**Locating a target volume per atom for LuCu5 (F-43m) by varying the biaxial strain in the (001) plane**

The question is at which biaxial strain in the (001) plane the volume per atom of LuCu5 (F-43m) reaches 13.522 Å³, to within 0.020 Å³. Calculations with GPAW at the PBEsol level are used to answer it. Calculations are, however, available only at -2, -1, 0, +1 and +2 %, so the answer must be drawn from these settings alone.

We begin at 0 %, which gives 13.639 Å³.

Because stretching a crystal usually gives it more volume, a value that is too high indicates which side of the range to explore. The next run, at −1 %, yields 13.528 Å³. The result lies within the tolerance, so no further runs are needed.